Finding the biaxial strain in the (110) plane at which Al2Pt (antifluorite) reaches a given density

At which biaxial strain in the (110) plane does Al2Pt (antifluorite) have a density of 7.950 g/cm³, within 0.008 g/cm³? The calculations below, done with PBEsol in GPAW, answer this. Settings other than 0, +1.5, +3 and +4.5 % cannot be run.

At +3 %, the first run gives 7.902 g/cm³. The value so far is too low. Since stretching a crystal usually lowers its density, the next run was +1.5 %, which gave 7.948 g/cm³. The result is within the tolerance. The search is finished after two runs.